The task is to pick, from 13 crystals of three elements, the one whose effective electron mass is 0.13 mₑ within 0.03 mₑ. We work through the candidates one by one, using LDA in VASP. The geometry of each crystal comes from an earlier relaxation with PBE, a separate method.

Here is the minimum direct gap for each candidate, as found in earlier calculations.

| candidate | structure | minimum direct gap (eV) |
|---|---|---|
| KYC4 | C2/m | 2.4 |
| WPbO4 | I4_1/amd | 3.6 |
| MgZnF4 | P-42_1m | 4.8 |
| Y2SO2 | P-3m1 | 3.1 |
| RbGeI3 | P2_1/m | 2.5 |
| HfGeO4 | Pmmn | 1.6 |
| YScO3 | R32 | 4.3 |
| HfSi2O6 | C222 | 4.9 |
| MgZnSe2 | P6_3mc | 1.3 |
| Mg4CBr4 | I4/mmm | 0.8 |
| K3Cd2Cl7 | I4/mmm | 2.6 |
| In2SiO5 | Pnma | 2.0 |
| KAu2Br3 | Cmcm | 2.3 |

A useful pattern from earlier results: among crystals of three elements, a larger minimum direct gap mostly comes with a larger effective electron mass. We will use this as a guide.

Starting with In2SiO5, we get an effective electron mass of 0.30 mₑ. We are above the target, so we go to HfGeO4, whose minimum direct gap of 1.6 eV is smaller. This gives 0.35 mₑ. The result for HfGeO4 moved away from the target, against the rule of thumb. So the minimum direct gap is not all that counts, and we go on with the search. To bring the value down toward the target, we try MgZnSe2, with a smaller minimum direct gap of 1.3 eV. The result is 0.11 mₑ. This crystal matches the target closely enough, and the search is complete.